We look for a crystal with a band gap of 2.2 eV within 0.1 eV among 15 crystals that contain gallium. Each candidate gets its own LDA calculation in CP2K.

We start from the mean nearest-neighbour distance of the candidates, which earlier calculations provide and the following table shows.

```
candidate    structure  mean nearest-neighbour distance (Å)
AlGaCu2Se4         I-4                               2.3805
AlGa3In2P6          C2                               2.3739
Ga2In4AsP5          Cm                               2.4123
Ga2Se5            C2/m                               2.4173
AlGa2InSe6          Cm                               2.4501
Al3Ga2As2P3        R3m                               2.3670
GaInTe2         I4/mcm                               2.8121
ScGaTe3           P3m1                               2.7248
GaInSe3            R32                               2.5981
AlGaB2N4          Pmm2                               1.6732
GaCuO2            R-3m                               1.8726
Sc2GaInN4         P2/m                               2.1937
Ga2PN           P4/mmm                               2.3495
GaPO4             Pnma                               1.5894
Y2AlGaN4          P2/m                               2.1939
```

Earlier results for crystals that contain gallium show that those with a larger mean nearest-neighbour distance mostly have a smaller band gap. We use this to guide the choice. The first candidate is ScGaTe3, and its band gap comes out as 0.0 eV. Since the value is too low, we choose Sc2GaInN4, with a smaller mean nearest-neighbour distance of 2.1937 Å, and obtain 1.5 eV. A straight line through the last two results places the target at a mean nearest-neighbour distance of about 1.9459 Å. Among the remaining candidates, GaCuO2 comes nearest, with 1.8726 Å, and gives 0.9 eV. Contrary to the rule, GaCuO2 lands further from the target, so other factors besides the mean nearest-neighbour distance matter. We continue. We need a smaller mean nearest-neighbour distance and take GaPO4, with 1.5894 Å. It returns 3.8 eV. A linear estimate from the last two results suggests a mean nearest-neighbour distance of roughly 1.7456 Å. The closest remaining candidate is AlGaB2N4 (1.6732 Å), which yields 2.2 eV. The result satisfies the target 2.2 eV, so the search ends here. It takes five runs.